Data on Ca3HfTiO7 (I4mm): mean nearest-neighbour distance versus pressure

At which pressure does the mean nearest-neighbour distance of Ca3HfTiO7 (I4mm) come to 2.0567 Å, within 0.0030 Å? The question was answered with r2SCAN calculations carried out in VASP. Runs are available at 0, 4, 8, 12 and 16 GPa and at no other settings, which means the setting in question can only be one of these.

The first run, at 16 GPa, gives 2.0210 Å. It is known that pressure usually brings the atoms closer together. With the current value too low, this pointed the search toward 12 GPa, and the run there gave 2.0322 Å. Drawing a straight line through the two most recent points puts the target at roughly 3.3 GPa, and the run at 4 GPa, the nearest available setting, yields 2.0570 Å. The result is within the tolerance of the target, which concludes the search.

Taken together, the runs described above are summarized below in the order of their execution.

```
pressure (GPa)	mean nearest-neighbour distance (Å)
16	2.0210
12	2.0322
4	2.0570
```